This entry records a search over share of Li replaced by Pt for Li2PNO6 (R32). The target is a maximum gap near the Fermi level of 0.68 eV, within 0.03 eV, and each run is a PBE calculation in the unnamed code. The available runs cover 0, 7.14, 12.5 and 25 % and nothing in between.

Starting at 0 %, I obtain 2.75 eV. My first run used a setting at one end of the available range, and the value came out too high. That left only the settings on one side. I ran 7.14 % next, and it gave 0.67 eV. That is close enough, so no further runs were needed. By interpolation between runs, the value would be exactly 0.68 eV at about 7.11 %.